Selecting one of the crystals that contain lithium by its formation energy

The task is to find, among 11 crystals that contain lithium, one with a formation energy of -0.41 eV/atom ± 0.06 eV/atom. Candidates are calculated one after another with PBEsol in GPAW. The table below summarises the volume per atom for each candidate, taken from earlier calculations.

```
candidate   structure  volume per atom (Å³)
Li2AuCl3         Cmcm                  18.4
LiNiSe2S2        P2/m                  17.4
LiAgS2           Pnnm                  18.0
Li2CdSiS4       I-42m                  20.3
NaLiY2Se4          Cm                  23.4
NaLiTe2      P6_3/mmc                  27.3
Li5Zn2           R-3m                  15.7
Li2PdH4        I4/mmm                   9.2
Cs2LiBiCl6     P4/mmm                  30.8
Li2ScAg2         C2/m                  16.7
LiMg             R-3m                  20.9
```

For crystals that contain lithium, earlier results suggest that the volume per atom and the formation energy mostly move in opposite directions. Candidates with a larger volume per atom are therefore expected to have a lower formation energy. Starting with Li2ScAg2, the calculated formation energy is -0.16 eV/atom. The value is too high, so the search turns to a larger volume per atom: LiAgS2, at 18.0 Å³, gives -0.43 eV/atom. This value satisfies the tolerance, and the search among the crystals stops with this one.